Which pressure gives Zr3TiO8 (I4/mmm) a volume per atom of 10.20 Å³ within 0.01 Å³? Calculations with PET-MAD-S 1.6+D3(BJ) in UPET 0.3.1 answer this. Only 0, 2, 4 and 6 GPa can be used as settings for the runs.

Starting from 0 GPa gives 10.44 Å³.

The search moves to 4 GPa, because the value is too high and pressure lowers the volume per atom. The result there is 10.28 Å³.

The last two runs, joined by a straight line, point to about 6.0 GPa. At 6 GPa, the nearest setting available, the result is 10.20 Å³.

This meets the target within the tolerance, which ends the search.

Below is a list of all runs, from first to last.

\begin{tabular}{lr}
\hline
pressure (GPa) & volume per atom (Å³) \\
\hline
0 & 10.44 \\
4 & 10.28 \\
6 & 10.20 \\
\hline
\end{tabular}